You wanted to know at which biaxial strain in the (100) plane RbFeTe2 (C2/c) has an in-plane stress of −0.171 GPa, to within 0.030 GPa. I ran PET-OMat-S in UPET at several settings to find out. Only -1.5, -0.75, +0.75 and +1.5 % are available as settings for these runs.

Starting at +0.75 %, the calculation gave 0.129 GPa.

With the current value too high, and given that more stretching needs more tensile stress, the sensible next step was −1.5 %. It produced −0.294 GPa.

The last two runs, joined by a straight line, point to roughly −0.85 %. I used −0.75 %, the closest available, and it gave −0.163 GPa.

Since that falls inside the tolerance, no further runs were needed. In total it took three runs.

For reference, here are all of these runs in a table, in the order they were done.

| strain (%) | in-plane stress (GPa) |
|---|---|
| 0.75 | 0.129 |
| −1.5 | −0.294 |
| −0.75 | −0.163 |